The aim is to find, among 12 crystals that contain tungsten, one with a formation energy of −2.3968 eV/atom to within 0.1000 eV/atom. Each candidate is calculated in turn with LDA in VASP.

The following table gives the known mean atomic mass for all candidates.

```
candidate      structure  mean atomic mass (u)
ReWMoO9             P3m1                 50.83
NbAl6W            P4/mmm                 54.83
WS2                  R3m                 82.65
WMoSi2C4            P3m1                 48.00
ZrWC2               R-3m                 74.77
ZrWSi2              Pmmm                 82.81
Sr3CaZn2W2O12         P1                 49.67
Cs4WTeO6              P3                 78.26
NbWMo2              P2/m                117.16
Co7W3Mo3             R3m                 96.30
TaW14Mo            I-42m                178.17
WMoO6             P42_12                 46.97
```

Candidates are chosen using a trend seen in earlier results for crystals that contain tungsten. Those with a higher mean atomic mass mostly show a higher formation energy.

The calculation for TaW14Mo, the first candidate, yields a formation energy of 0.0727 eV/atom.

Too high. The next choice is Co7W3Mo3, whose mean atomic mass of 96.30 u is lower, and its result is −0.1244 eV/atom.

To bring the value down, the next candidate has a lower mean atomic mass. This is WMoO6 at 46.97 u, giving −2.3872 eV/atom.

This crystal falls within the tolerance and is therefore the match. The search took three runs.